**Screening of crystals that contain antimony by density**

Which of 9 crystals that contain antimony has a density of 5.0 g/cm³, within 0.2 g/cm³? The density is calculated for one candidate at a time, with HSE06 in the unnamed code.

Each candidate's mean atomic mass is known in advance:

| candidate | mean atomic mass (u) |
|---|---|
| Al6SbAs4P (P3m1) | 51 |
| Al2Ga2GeSb2Te (C2) | 80 |
| MgSiSbAs (P-4) | 62 |
| Gd4BiSbO4 (Pmmn) | 102 |
| ZnSiSbAs (I2_12_12_1) | 73 |
| InAg4Sn2Sb (I4/mmm) | 113 |
| AgSbSeS (R3m) | 85 |
| Ga6SbAs4P (P3m1) | 73 |
| Ga3SbAs2 (I-4m2) | 80 |

For crystals that contain antimony, earlier results link mean atomic mass and density. A higher mean atomic mass mostly means a higher density. The next candidate is chosen on that basis.

First: AgSbSeS. Result: 6.3 g/cm³. That is too high. Next comes a crystal with a lower mean atomic mass: ZnSiSbAs, at 73 u. It gives 4.9 g/cm³. This is the crystal that was looked for. The search ends here.